For Zn2SiGeN4 (Pc), we seek the biaxial strain in the (001) plane that yields a band gap of 2.548 eV to within 0.020 eV, by means of PBE+D3 calculations in CP2K. The geometries used here were obtained from earlier relaxations with PBEsol. No settings other than 0, +0.75, +1.5 and +2.25 % were included in the calculations.

A first run is performed at 0 % and gives 2.774 eV.

With the extreme setting yielding an excessive value in the first run, the remaining candidates all lie on a single side. The subsequent calculation at +0.75 % returns 2.668 eV.

A linear estimate from the two latest runs gives approximately +1.60 %. Running at the nearest available setting, +1.5 %, yields 2.556 eV.

The target is reproduced within the tolerance, and the search terminates at this point.